At which biaxial strain in the (0001) plane does the density of GaInS3 (R3c) come to 4.699 g/cm³, within 0.009 g/cm³? We answer this with calculations using PET-OMAD-S in UPET. The setup permits runs at -0.8, 0, +0.8 and +1.6 %. No intermediate or further settings enter the calculation.

The first run, at 0 %, gives 4.682 g/cm³. So far the value is too low. We know that stretching a crystal usually lowers its density. The next run therefore uses -0.8 % and returns 4.728 g/cm³. The target of 4.699 g/cm³ lies between the results for the neighbouring settings -0.8 % and 0 %, but neither result falls within the tolerance. The closest is 0 % with 4.682 g/cm³. A straight line between the two results reaches the target at about -0.30 %.